Here the question is which crystal among 14 films with (11-20) faces reaches an electron affinity of 2.644 eV, within 0.080 eV. We calculate the electron affinity candidate by candidate with PBEsol in GPAW with local orbitals.

Before starting, we gather the band gap of each candidate from earlier calculations in the following table.

| candidate | crystal structure | film | band gap (eV) |
|---|---|---|---|
| ScAlO3(11-20) | R3c | 10.1 Å | 3.8 |
| Al2B3SbN6(11-20) | – | 8 Å, Sb at the surface | 2.5 |
| Ge3Sn(11-20) | P3m1 | 4.2 Å, H-capped | 2.6 |
| ZnHgS2(11-20) | P3m1 | 5.9 Å | 1.8 |
| Ga2CS(11-20) | R3m | 5.3 Å | 0.3 |
| AlInBiP(11-20) | R3m | 8.6 Å | 0.8 |
| Zn2CdTe2Se(11-20) | P3m1 | 8.5 Å | 1.7 |
| ZnSiSbAs(11-20) | – | 8 Å, As at the surface | 0.3 |
| AlGa2BAs4(11-20) | P3m1 | 7.7 Å | 1.2 |
| AsP(11-20) | R3m | 5.4 Å | 0.3 |
| Zn2Si2Sb2AsP(11-20) | – | 8 Å, P at the surface | 0.4 |
| InAlSb2(11-20) | P3m1 | 8.9 Å | 1.0 |
| GeSnSeS(11-20) | R3m | 4.0 Å | 1.1 |
| In2SbAs(11-20) | R3m | 6.7 Å | 0.2 |

For films with (11-20) faces, earlier results suggest that a larger band gap mostly goes with a smaller electron affinity. This trend helps us decide which candidate to try next. We begin the search with ZnSiSbAs(11-20), obtaining an electron affinity of 4.495 eV. Since we are above the target, the next candidate should have a larger band gap. We choose Ge3Sn(11-20), whose band gap is 2.6 eV, and get 2.629 eV. At 2.629 eV, the result for Ge3Sn(11-20) meets the target of 2.644 eV, and the search is complete after two runs.